# Locating a prescribed bulk modulus within a set of crystals of space group I4_1/amd that contain silicon

We seek a crystal with a bulk modulus of 85.18 GPa, within 5.00 GPa, among 8 crystals of space group I4_1/amd that contain silicon. Each candidate is calculated in turn with PBEsol, using VASP 6.6.1. The table below lists the formation energy for each candidate. These values come from earlier calculations.

\begin{tabular}{lr}
\hline
candidate & formation energy (eV/atom) \\
\hline
SnSiO4 & -2.1924 \\
SiO2 & -2.7571 \\
HfSiS4 & -1.0564 \\
SiGe2 & 0.0103 \\
ZrSiS4 & -1.0704 \\
SiSn2 & 0.1453 \\
LaSi2 & -0.7290 \\
TiSiS4 & -0.8466 \\
\hline
\end{tabular}

In crystals of space group I4_1/amd that contain silicon, the bulk modulus and the formation energy have mostly varied in opposite directions in earlier results. The search relies on this tendency when choosing candidates. The first candidate is TiSiS4. Its bulk modulus comes out as 92.73 GPa. The result is above the target. Moving to a higher formation energy leads to LaSi2, whose formation energy is -0.7290 eV/atom. The calculation gives 86.20 GPa. With this result the sought crystal is found. The search is complete.